# Biaxial strain in the (001) plane required for a given volume per atom in CsGeI2Br (Pmmm)

At what biaxial strain in the (001) plane does the volume per atom of CsGeI2Br (Pmmm) come to 38.0 Å³, within 0.1 Å³? Calculations with PBEsol in VASP answer this. Results are available solely for -1.6, -0.8, 0, +0.8 and +1.6 %.

The first run, at 0 %, gives 37.6 Å³.

The value so far is too low. Since stretching a crystal usually gives it more volume, the next run uses +0.8 %, which gives 38.0 Å³.

This meets the target within the tolerance and concludes the search.